Which biaxial strain in the (0001) plane brings the mean nearest-neighbour distance of GaInTeSe (R3m) to 2.5926 Å, within 0.0020 Å? LDA calculations in GPAW 26.7.0 are made at several settings to find out. The available settings are limited to -3, -1.5, 0, +1.5 and +3 %.

A first calculation at 0 % yields 2.6003 Å. So far the value was too high. The next setting, −3 %, lies on the side indicated by the fact that stretching a crystal usually moves its atoms apart. Its result was 2.5826 Å. A linear estimate points to roughly −1.3 %, so the next run is at the nearest setting, −1.5 %. It gives 2.5913 Å. This lies within the tolerance of the target, so the search ends.